The aim is to find which of 17 films with (110) faces has an electron affinity of 2.72 eV within 0.10 eV. Calculations with HSE06@PBE in GPAW treat the candidates one after the other. Before computing these values, we optimize the structures with r2SCAN. We list the band gap of all candidates, taken from earlier calculations, in the table below.

| candidate | crystal structure | film | band gap (eV) |
|---|---|---|---|
| K2NaAlF6(110) | Fm-3m | 5.7 Å | 7.419 |
| RbNaF2(110) | P4/mmm | 10.6 Å | 6.421 |
| Cs2PtBr6(110) | Fm-3m | 11.3 Å | 2.389 |
| BeS(110) | zinc blende | 15.5 Å | 3.785 |
| MgSnAs2(110) | I-42d | 4.3 Å | 1.936 |
| Na2PtH6(110) | Fm-3m | 7.7 Å | 4.714 |
| SrS(110) | rock salt | 16.9 Å | 3.167 |
| SrCaOsH6(110) | F-43m | 7.8 Å | 2.861 |
| Pb2SeS(110) | P4/mmm | 6.0 Å | 2.073 |
| CsYHgSe3(110) | Cmcm | 4.1 Å | 2.797 |
| BAs(110) | zinc blende | 11.8 Å | 0.942 |
| CdS(110) | zinc blende | 6.2 Å | 2.633 |
| ZnSe(110) | zinc blende | 10.0 Å | 2.756 |
| SrF2(110) | fluorite | 8.2 Å | 7.498 |
| SrC2(110) | I4/mmm | 5.8 Å | 3.263 |
| ZnS(110) | zinc blende | 3.8 Å | 4.000 |
| CdSe(110) | zinc blende | 4.3 Å | 2.668 |

The choice of candidates follows a trend seen in earlier results for films with (110) faces. In these, a larger band gap usually comes with a smaller electron affinity.

For SrCaOsH6(110), the first candidate, the calculation gives 1.94 eV.

The value falls short of the target. We therefore choose Pb2SeS(110), whose band gap is smaller at 2.073 eV, and obtain 2.72 eV.

This crystal is therefore the one we look for, and the search ends.